### Searching over the share of Sn replaced by Si to reach a target band gap for Ge3Sn3N8 (P-6)

The task was to find the share of Sn replaced by Si that brought the band gap of Ge3Sn3N8 (P-6) to 1.9 eV, within 0.2 eV. Each run was a PBEsol calculation done in VASP. We could only run calculations at 0, 33.3, 66.7 and 100 %, so we limited the search to these settings.

At 33.3 %, the first calculation gave 1.4 eV. The result was too low. With only one point we could not know which way to go, so a second run at 0 % followed. It gave 0.7 eV. The last two runs defined a straight line, which met the target at about 57 %. We chose 66.7 % as the nearest setting, and it gave 2.2 eV. The search ended without a setting that worked. The target of 1.9 eV lay between the results for 33.3 % and 66.7 %, which were neighbours among the available settings, but neither result was within the tolerance. The closer one was 66.7 %, with 2.2 eV. A straight line between the two results reached the target at about 54 %.